We ask at which biaxial strain in the (001) plane the band gap of CuInS2 (I-42d) reaches 1.37 eV, within 0.01 eV, and answer this with N12-SX calculations in VASP 6.6.1. Runs are available at 0, +1, +2 and +3 % and at no other settings.

A first run at +1 % returns 1.32 eV. That falls short of the target. To find out which way the setting should move, we ran a second calculation at 0 %, which gives 1.37 eV. This is within the tolerance of the target value, so the search ends here after two runs.